Finding a crystal with a specified band gap among crystals of space group Imm2

A band gap of 1.9 eV, with a tolerance of 0.1 eV, is to be found among 10 crystals of space group Imm2. Each candidate is calculated separately with LAK in VASP 6.6.1. Prior to these calculations, the geometries were relaxed using another method, PBEsol. Already known for each candidate is the mean atomic mass, as listed here:

```json
[
  {"candidate": "Ga5As3P2", "mean atomic mass (u)": 63.5},
  {"candidate": "AlIn2Sb3", "mean atomic mass (u)": 103.7},
  {"candidate": "Hg2SnTeSe2", "mean atomic mass (u)": 134.2},
  {"candidate": "AlIn2P3", "mean atomic mass (u)": 58.3},
  {"candidate": "Zn3Be2O5", "mean atomic mass (u)": 29.4},
  {"candidate": "AlIn2N3", "mean atomic mass (u)": 49.8},
  {"candidate": "AlIn2As3", "mean atomic mass (u)": 80.2},
  {"candidate": "InSbTe2Se", "mean atomic mass (u)": 114.2},
  {"candidate": "ZrHfCr2W2", "mean atomic mass (u)": 123.6},
  {"candidate": "Al3SbP2", "mean atomic mass (u)": 44.1}
]
```

Since earlier results for crystals of space group Imm2 show that a smaller band gap is mostly found together with a higher mean atomic mass, the candidates were chosen accordingly.

Zn3Be2O5 was calculated first and gives 2.6 eV.

The value is too high. A candidate with a higher mean atomic mass, AlIn2P3 at 58.3 u, was calculated next and yields 2.3 eV.

A straight line through the last two results puts the target at a mean atomic mass of about 96.8 u. Of the remaining candidates, AlIn2Sb3 comes nearest (103.7 u), and it gives 1.0 eV.

The linear estimate based on the last two points gives a mean atomic mass of about 72.3 u. Among the candidates not yet calculated, AlIn2As3 is closest at 80.2 u. It gives 1.3 eV.

To bring the result up, Ga5As3P2 was tried, having a lower mean atomic mass of 63.5 u. It gives 1.9 eV.

The result lies within tolerance, so this is the crystal being searched for.